# Finding the right pressure for a chosen lattice parameter c in GaAlSb2 (P-4m2)

Calculations with PBEsol, run in VASP 6.6.1, are used here to find the pressure that brings the lattice parameter c of GaAlSb2 (P-4m2) to 6.00 Å within 0.01 Å. The search is confined to 0, 2, 4 and 6 GPa, as these are the only settings at which runs can be made.

At 0 GPa, the starting point, the result is 6.13 Å. The result so far is too high, and physics points the way: pressure usually shortens the lattice parameters. Moving accordingly to 2 GPa gives 6.06 Å. A linear estimate puts the target at about 3.7 GPa. With 4 GPa as the closest available setting, the calculation returns 6.00 Å. That is within the tolerance, so the search ends after three runs.